**Setting the volume per atom of Y2GaInO6 (P-6m2) by varying the strain along [11-20] under uniaxial stress**

For Y2GaInO6 (P-6m2), we look for the strain along [11-20] under uniaxial stress that brings the volume per atom to 13.82 Å³, within 0.01 Å³. The runs are done with MACE-MPA-0 in MACE 0.3.16. Runs can only be done at -1, 0, +1 and +2 %. Nothing in between is available.

The search begins at -1 %, with a result of 13.69 Å³. So far the result is too low. It is known that stretching a crystal usually gives it more volume. This points to +1 % as the next setting, and it gives 13.78 Å³.

A straight line through the last two runs reaches the target at about +1.9 %. The nearest available setting is +2 %, which gives 13.82 Å³. After three runs, the setting +2 % gives 13.82 Å³ and meets the target.